The question was at which strain along [110] under uniaxial stress the volume per atom of ZnSe (zinc blende) reached 22.187 Å³, within 0.020 Å³. I answered it with calculations using PBEsol in Quantum ESPRESSO. Only the settings -2.4, -1.2, 0, +1.2 and +2.4 % were available for runs, so I could not check anything in between.

The starting point was 0 %, and the run there gave 22.313 Å³.

Since stretching a crystal usually gives it more volume and the current value was too high, the next run went to −2.4 %. That run gave 22.086 Å³.

From a linear estimate based on the last two runs, the target lay at about −1.3 %. I used −1.2 %, the nearest setting available, and got 22.201 Å³.

That met the target: at −1.2 % the value was 22.201 Å³, against 22.187 Å³, after three runs in total.